Search of crystals of space group I4/mmm that contain palladium for a wanted formation energy

To find a crystal among 12 crystals of space group I4/mmm that contain palladium with a formation energy of −0.6546 eV/atom (within 0.0300 eV/atom), I calculated candidates one at a time using PBEsol in Quantum ESPRESSO.

Here is the volume per atom for each candidate, taken from earlier calculations:

| candidate | volume per atom (Å³) |
|---|---|
| HfPd2 | 16.4 |
| TiPd2 | 14.9 |
| Ag2PdH4 | 10.2 |
| NbPd3 | 15.0 |
| ZrPd2 | 16.7 |
| CaPd2As2 | 18.6 |
| SrPd2Ge2 | 19.4 |
| HfAlPd2 | 16.0 |
| TiPd3 | 14.6 |
| Ti2Pd | 15.6 |
| Li2PdH2 | 9.6 |
| Au3Pd5 | 15.4 |

To pick the next candidate, it helps that earlier results for crystals of space group I4/mmm that contain palladium show the formation energy mostly falling as the volume per atom rises: a larger volume per atom tends to mean a lower formation energy.

Starting with HfPd2, the result is −0.8249 eV/atom.

The value falls short, so the choice falls on TiPd2, which has a smaller volume per atom of 14.9 Å³. It gives −0.6454 eV/atom.

Close enough: this is the crystal that was wanted.